We have 9 crystals of four elements and want one whose band gap is 3.68 eV, give or take 0.10 eV. The band gap is calculated with VASP at the r2SCAN level, one crystal at a time. The crystal structures used here had already been relaxed with PBE, which is a different method.

The table below lists the mean atomic mass of each candidate, which is already known.

| candidate | mean atomic mass (u) |
|---|---|
| Mg2WMoO8 (C2) | 38 |
| TiSiSnC (Pmm2) | 52 |
| SrCa2MgGe2 (Pmn2_1) | 56 |
| ZnAg2PbS4 (I-42m) | 77 |
| Sr3ZrRuO7 (I4mm) | 47 |
| GaIn2As2P (P3m1) | 80 |
| BaNi2GeSn (I4mm) | 89 |
| ZrSiGeO6 (P2) | 32 |
| NaScSn2O6 (I-42m) | 40 |

A helpful pattern from earlier results on crystals of four elements is that a higher mean atomic mass usually comes with a smaller band gap. We follow it when choosing.

The search starts with SrCa2MgGe2, for which we obtain 0.22 eV. The result is below the target, so the next candidate should have a lower mean atomic mass. We choose ZrSiGeO6, with 32 u, and get 4.95 eV. Fitting a straight line to the last two results, we expect the target near a mean atomic mass of 38 u. We try Mg2WMoO8, the nearest remaining candidate at 38 u, and get 3.73 eV. That falls within the tolerance, so the search among the crystals is complete.